At which pressure does the lattice parameter a of BeTe (zinc blende) reach 5.52 Å, within 0.01 Å? Calculations with LDA in Quantum ESPRESSO answer this. Calculations can be done at 0, 2, 4 and 6 GPa and at no other setting.

At 0 GPa, the first run gives 5.56 Å. It is known that pressure usually shortens the lattice parameters. With the current value too high, the search continues at 4 GPa, which yields 5.46 Å.

The last two runs, joined by a straight line, point to about 1.6 GPa. At 2 GPa, the nearest setting available, the result is 5.50 Å. Since 0 GPa and 2 GPa are neighbours and their results bracket 5.52 Å without either falling within the tolerance, the search stops here. Of the two, 2 GPa is closer, at 5.50 Å, and a straight line between them meets the target at about 1.3 GPa.